**Which of the films with (0001) faces has the wanted ionisation energy**

The target is an ionisation energy of 3.010 eV, with a tolerance of 0.100 eV. The candidates are 12 films with (0001) faces. The ionisation energy comes from LDA calculations in Quantum ESPRESSO 7.5, one crystal at a time. The geometries used here come from an earlier relaxation with PBEsol.

Earlier calculations provide these values of the band gap:

\begin{tabular}{lrrr}
\hline
candidate & crystal structure & film & band gap (eV) \\
\hline
Ge(0001) & P6\_3/mmc & 6.6 Å, H-capped & 0.599 \\
MgTi2SnO6(0001) & – & 9 Å, Sn at the surface & 2.835 \\
Ge3N4(0001) & P6\_3/m & 6.2 Å & 1.202 \\
Si3N4(0001) & P6\_3/m & 5.8 Å & 2.318 \\
Ge15Sb2N18(0001) & – & 8 Å, Sb at the surface & 0.709 \\
YOF(0001) & R-3m & 6.3 Å & 4.686 \\
MgTiO3(0001) & – & 9 Å, Mg at the surface & 3.605 \\
Na3Sb(0001) & P6\_3/mmc & 18.9 Å & 0.457 \\
Ga2O3(0001) & R-3c & 11.2 Å & 2.804 \\
Al2O3(0001) & R-3c & 8.7 Å & 4.829 \\
Sb(0001) & R-3m & 3.7 Å & 0.895 \\
SiO2(0001) & P3\_221 & 12.7 Å & 3.690 \\
\hline
\end{tabular}

Earlier data on films with (0001) faces link the band gap to the ionisation energy. A larger band gap there mostly means a higher ionisation energy. This directs the search. The first run is for Al2O3(0001). Its ionisation energy is 7.007 eV. Too high. Na3Sb(0001) is chosen next for its smaller band gap of 0.457 eV. The result is 3.017 eV. This crystal is the match. The search took two runs.